Using PBEsol+DMFT in w2dynamics, I calculate the maximum instantaneous d-shell moment of one candidate at a time until one of 13 crystals that contain strontium reaches 1.45 μB, within 0.10 μB. The geometries were fixed in advance by a relaxation with r2SCAN, and these calculations used them as they were. The calculations assume a paramagnet at 600 K.

The following table lists the maximum lasting d-shell moment for every candidate, as known from earlier calculations.

```
candidate         structure  max. lasting moment of a d shell (μB)
SrMnSn               P4/nmm                                   4.70
SrPd2Ge2             I4/mmm                                   0.00
Sr2LuFeO6             Fm-3m                                   2.90
SrLaTi2O6             I-42m                                   0.19
SrNiO2                 Cmcm                                   1.88
SrCu3O4              P4/mmm                                   0.81
SrNbO3                 R-3c                                   0.17
Sr2LiRuO6              I4/m                                   0.47
Sr2VO4               I4/mmm                                   0.68
SrRuO3     cubic perovskite                                   1.07
BaSr2V3O9             P-3m1                                   0.42
SrYFe2O5             P4/mmm                                   4.11
SrLuFe2O5            P4/mmm                                   4.09
```

For crystals that contain strontium, earlier results suggest that the maximum instantaneous d-shell moment is mostly larger where the maximum lasting d-shell moment is larger. I let this guide the search. For SrNiO2, the first crystal I calculate, the result is 1.92 μB. Too high, so the next candidate should have a smaller maximum lasting d-shell moment. I pick SrRuO3, with 1.07 μB, which gives 1.78 μB. To bring the value down, I go to a crystal with a smaller maximum lasting d-shell moment: Sr2VO4 (0.68 μB). It gives 1.57 μB. A straight line through the last two results puts the target at a maximum lasting d-shell moment of about 0.46 μB. Of the crystals left, Sr2LiRuO6 comes nearest, with 0.47 μB, and it gives 1.75 μB. Contrary to the rule of thumb, Sr2LiRuO6 takes the value further from the target. Evidently the maximum lasting d-shell moment does not decide everything, and I continue. To bring the value down, I go to a crystal with a smaller maximum lasting d-shell moment: SrNbO3 (0.17 μB). It gives 1.50 μB. This candidate is the one I wanted, found after five runs.